### Finding a crystal with a chosen formation energy among crystals of space group P3m1

The task is to find, among 12 crystals of space group P3m1, a crystal whose formation energy is -0.871 eV/atom within 0.060 eV/atom. The calculations use PBEsol in VASP. They are done one candidate at a time.

For each candidate, the mean atomic mass is already known:

```
candidate    mean atomic mass (u)
Al2Ga2SbAs3                 67.49
YAl4BN6                     24.31
AuBiSe2                    140.97
Ta5Ge3PbC3                 113.82
Ti3Ta3Si2C4                 65.89
In3Au2Pd                   140.80
ZrTi2Nb3N6                  45.81
Zr2TaGe2C                   86.78
AlGa5Bi6                   135.79
YScIn2N4                    52.44
CoCuAgBi                   109.83
La2AsN                      91.69
```

We know something from earlier results. In crystals of space group P3m1, the formation energy is mostly higher when the mean atomic mass is higher. The search uses this.

1. First candidate: Zr2TaGe2C, with a formation energy of 0.127 eV/atom.
2. Too high. The next choice is YAl4BN6, whose mean atomic mass is lower, at 24.31 u. Its result is -1.164 eV/atom.
3. The linear estimate from the last two results is a mean atomic mass of about 38.49 u. Among the remaining candidates, ZrTi2Nb3N6 is nearest, with 45.81 u. The result is -1.581 eV/atom.
4. The rule of thumb does not hold for ZrTi2Nb3N6. Its result moved away from the target. Clearly, the mean atomic mass is not the only factor. We are below the target. We pick a crystal with a higher mean atomic mass. That is Al2Ga2SbAs3, with 67.49 u, and it gives -0.284 eV/atom.
5. Drawing a straight line through the last two results gives about 57.68 u for the mean atomic mass. Of those left, YScIn2N4 (52.44 u) is nearest: -0.868 eV/atom.

This crystal is the one sought. The search took five runs.